Problem: at which share of Na replaced by K does the volume per atom of NaI (rock salt) reach 40.59 Å³, to within 0.50 Å³? We answer this with PBEsol calculations in VASP. Keep in mind that calculations are available only at 0, 25, 50, 75 and 100 %, so the answer has to be one of these settings.

At 25 %, the first calculation yields 35.73 Å³.

Too low. To learn which direction helps, we make a second run at 75 % and obtain 40.87 Å³.

The target is met within the tolerance, and the search is complete.